## Locating the biaxial strain in the (001) plane at which SiGe3Sn2N8 (Pm) reaches a set volume per atom

Question: at which biaxial strain in the (001) plane does the volume per atom of SiGe3Sn2N8 (Pm) reach 13.596 Å³, within 0.030 Å³? We answer it with calculations using PET-MAD-S 1.6 in UPET 0.3.1. The available settings are -1, 0, +1 and +2 %. There are no runs at any other setting.

We start at 0 %. That gives 13.268 Å³. We know that stretching a crystal usually gives it more volume. With the current value too low, that points to +2 %, and the run there gives 13.600 Å³. Inside the tolerance. The search finishes after two runs.